The task is to pick from 14 crystals that contain zinc the one whose effective hole mass is 0.766 mₑ, to within 0.040 mₑ. Each candidate in turn is calculated with LDA, using CP2K. The structures were relaxed beforehand with PBEsol.

Each candidate's minimum direct gap, taken from earlier calculations:

```
candidate           minimum direct gap (eV)
ZnCdSn2O6 (R3)                         1.19
Mg2Zn3HgTe6 (P3m1)                     0.55
MgZn4Hg3S8 (Pm)                        0.54
ZnHgPb2S4 (Cm)                         0.82
Zn2Cd2SeS3 (P3m1)                      0.94
MgZn3HgS5 (R3m)                        0.78
Zn6Te3Se2S (Pm)                        0.83
TiZnIn2N4 (P-6m2)                      0.53
Zn4SiGeO8 (P3m1)                       1.83
Mg2ZnHgS4 (Cm)                         1.16
MgZn3O4 (P3m1)                         1.03
Zn3CdHgSe5 (Imm2)                      0.31
Zn3Cd2Te4Se (R3m)                      0.47
MgZn3Cd2O6 (Cm)                        0.37
```

Among crystals that contain zinc, those with a larger minimum direct gap mostly have a larger effective hole mass, according to earlier results. The search follows this. We start with Zn3Cd2Te4Se, which gives 0.196 mₑ. That is too low. So we take a crystal with a larger minimum direct gap: Zn6Te3Se2S, at 0.83 eV. It gives 0.195 mₑ. The result for Zn6Te3Se2S went the wrong way. The minimum direct gap does not fully control the result. The search continues. Since the value is too low, the next candidate has a larger minimum direct gap. That is Mg2ZnHgS4, with 1.16 eV. Its result is 0.764 mₑ. This crystal fits. No further candidate is needed.